Problem: find the biaxial strain in the (001) plane for which the calculated phonon-limited resistivity at 300 K of TaC (rock salt) lies within 0.2 μΩ cm of 16.2 μΩ cm. Method: PBEsol, in the unnamed code. Only the following settings are available for runs: -1.6, -0.8, 0, +0.8 and +1.6 %.

At 0 %, the starting point, the result is 15.0 μΩ cm.
The first value lies below the target. To learn which way to move, we add a run at +1.6 %, giving 18.0 μΩ cm.
Drawing a straight line through the last two results, we expect the target near +0.64 %. We run at +0.8 %, the closest setting available, and obtain 16.3 μΩ cm.
The value falls within the tolerance, so no further runs are needed. In all, the search took three runs.